At which biaxial strain in the (0001) plane does the volume per atom of Si4SnC5 (R3m) reach 11.926 Å³, within 0.050 Å³? Runs with PBE in VASP answer this. The choice is limited to 0, +1.5, +3 and +4.5 %, since calculations are possible at these settings and at no others.

First, +3 %: the run gives 12.231 Å³. It is known that stretching a crystal usually gives it more volume. Because the current value is too high, the next run used +1.5 % and obtained 11.916 Å³.

The target is met at +1.5 %, with 11.916 Å³. That took two runs. Interpolating between the runs places exactly 11.926 Å³ near +1.55 %.